Here the share of Na replaced by Li is varied until the calculated density of Na2O (antifluorite) lies within 0.02 g/cm³ of 2.34 g/cm³. All runs use PBEsol in VASP. Calculations are limited to a fixed set of settings, namely 0, 25, 50, 87.5 and 100 %.

A first calculation at 100 % yields 2.06 g/cm³.
With the starting setting at the edge of what is available and its result below the target, the search can only proceed in one direction. It moves to 50 %, where the calculation returns 2.23 g/cm³.
A linear estimate based on the last two runs gives about 18 %, and the run at the nearest available setting, 25 %, results in 2.33 g/cm³.
The result is within the tolerance, so the workflow accepts it and stops the search.

All of these runs are collected in the following table, in the sequence in which they were carried out.

| share replaced (%) | density (g/cm³) |
|---|---|
| 100 | 2.06 |
| 50 | 2.23 |
| 25 | 2.33 |